## Which of the crystals of space group Cm that contain selenium has the formation energy we want

The task is to find, among 11 crystals of space group Cm that contain selenium, one with a formation energy of −0.22 eV/atom, give or take 0.02 eV/atom. Candidates are calculated one by one with PBE in ABINIT. The table below gives the mean atomic mass, already known, for each of the candidates.

| candidate | mean atomic mass (u) |
|---|---|
| Mg3ZnSe4 | 56.8 |
| Ge2Sn2TeSe3 | 93.4 |
| Ge2Sn2Te3Se | 105.6 |
| Mg2Cd2TeSe3 | 79.7 |
| MgCd7Te5Se3 | 105.4 |
| Mg2Zn2TeSe3 | 68.0 |
| Cd2SeS | 84.0 |
| ZnCd3Se4 | 89.8 |
| AlGa2InSe6 | 75.5 |
| Mg2Cd6Se5S3 | 75.9 |
| MgZnCd6Se5S3 | 78.4 |

Earlier results for crystals of space group Cm that contain selenium show that those with a higher mean atomic mass mostly have a higher formation energy as well, which helps to guide the choice.

Beginning with ZnCd3Se4, we obtain a formation energy of −0.63 eV/atom. To bring the value up, the next choice has a higher mean atomic mass: Ge2Sn2Te3Se, at 105.6 u, giving −0.21 eV/atom. This crystal is the one the search set out to find.